# Screening crystals that contain oxygen for a target band gap

Among 12 crystals that contain oxygen, one with a band gap of 5.96 eV, within 0.20 eV, is sought. Calculations with HSE06@PBE in GPAW are run one candidate at a time. The crystal structures were relaxed beforehand with another method, PBEsol.

For each candidate, the known mean atomic mass is shown in the table.

```
candidate   structure  mean atomic mass (u)
SnC2O6           C222                    27
SrBiIO2          Cmcm                    91
Li2TaNbO6        Pmm2                    38
NaLa2TaO6      P2_1/c                    58
ZrHfSe2O2        Pmm2                    77
Sr2WO5           C2/m                    55
LiRePb2O6       Fm-3m                    70
KClO3          P2_1/m                    25
Hf2SiGeO8       I-4m2                    49
CsBe2BO3F2        R32                    28
KNa3Br2O         Immm                    41
Ag2CO3         P2_1/m                    46
```

Among crystals that contain oxygen, a higher mean atomic mass mostly goes with a smaller band gap. This follows from earlier results and guides the search.

The search begins with Hf2SiGeO8. Its band gap is 6.81 eV. The result is above the target. The next choice is NaLa2TaO6, with a higher mean atomic mass of 58 u. It gives 6.18 eV. This is too high, so the next candidate has a higher mean atomic mass: LiRePb2O6, with 70 u. It gives 2.81 eV. This search closes without a result. The target is 5.96 eV. The results so far place the wanted mean atomic mass between 58 u and 70 u. No untried candidate has a value there. The best result was 6.18 eV, for NaLa2TaO6.